Searching crystals that contain lead for a crystal with the wanted minimum direct gap

I search 10 crystals that contain lead for a minimum direct gap of 2.764 eV, within 0.070 eV. Each candidate gets its own PW91 calculation in GPAW. I relaxed the crystal structures beforehand with PBE, a different method from the one behind these values. Each candidate's mean atomic mass, already known beforehand, is in the table below.

| candidate | structure | mean atomic mass (u) |
|---|---|---|
| SrPbBi4O8 | Amm2 | 89.9 |
| HfSnPb2O6 | Pmm2 | 80.8 |
| CsPbI2Cl | Pmmm | 125.9 |
| GePbTeS | Pmmn | 109.9 |
| Tl2SnPbICl5 | Pmmm | 103.9 |
| Ti2SnPb3O9 | P-3m1 | 65.3 |
| Mg3PbF8 | Cmmm | 36.0 |
| HfTi2Pb3O9 | P-3m1 | 69.3 |
| ZrTiPb2O6 | I4mm | 64.9 |
| ZrTiPb2O6 | R3m | 64.9 |

I let earlier results for crystals that contain lead guide the choice. In those, the minimum direct gap is mostly smaller where the mean atomic mass is higher.

My first calculation is for HfSnPb2O6 and gives 2.223 eV.

Too low, so I move to a lower mean atomic mass. Ti2SnPb3O9 has 65.3 u and comes out at 2.564 eV.

The value is too low. Next is ZrTiPb2O6 (I4mm), with a lower mean atomic mass of 64.9 u, and it gives 2.803 eV.

It falls within the tolerance, so this crystal is the one, found after three runs.